The task is to find which of 10 crystals of space group Imma has a volume per atom of 10.84 Å³, within 0.30 Å³. The volume per atom is calculated for one candidate at a time, with PBEsol in GPAW. The following list gives the known mean atomic mass for all candidates.

| candidate | mean atomic mass (u) |
|---|---|
| YVO3 | 37.6 |
| YAlSe3 | 70.6 |
| SrSnO3 | 50.9 |
| AlCuAg | 66.1 |
| ZrTaW | 152.0 |
| LiTaGaS4 | 55.1 |
| ZrHfSi2S2 | 65.0 |
| TiMnO3 | 30.2 |
| ZrVW | 108.7 |
| LuVO3 | 54.8 |

Since earlier results for crystals of space group Imma show that a higher mean atomic mass mostly comes with a larger volume per atom, we choose the next candidate with this in mind. LiTaGaS4 is calculated first, and its volume per atom is 19.14 Å³. The result is too high, so we pick TiMnO3, which has a lower mean atomic mass of 30.2 u. Its calculation gives 10.38 Å³. Taking the last two results as points on a straight line places the target at a mean atomic mass near 31.5 u. With 37.6 u, YVO3 is the nearest remaining candidate. It gives 11.09 Å³. This crystal satisfies the target of 10.84 Å³, which ends the search.